The aim is to find the biaxial strain in the (001) plane at which the band gap of Si3Ge3N8 (Cc) reaches 4.700 eV, within 0.040 eV. This is determined by calculations with HSE06@PBE in GPAW. The crystal structures used in these calculations had previously been relaxed with PBE. The set of admissible settings is restricted to -1.2, 0, +1.2 and +2.4 %.

A first calculation is carried out at +1.2 %. It gives 4.423 eV. As the value is too low and its dependence on the setting is not yet known, the next run is made at −1.2 %, with the result 4.929 eV. From the last two points, a linear estimate puts the target at roughly −0.1 %. Using 0 %, the nearest available setting, the calculation gives 4.701 eV. As this lies within the tolerance, the search terminates here.